For NaAu2 (cubic Laves), the lattice parameter a depends on the pressure. Runs with PBE in CP2K 2026.2 find the pressure that gives 7.79 Å, within 0.01 Å. Runs are possible only at 0, 2.5, 5, 7.5 and 10 GPa.

First run at 0 GPa. Result: 7.94 Å.

Result so far: too high. From physics, pressure usually shortens the lattice parameters. The search therefore continues with 5 GPa, which gives 7.79 Å.

The target 7.79 Å is met within the tolerance. The search ends here.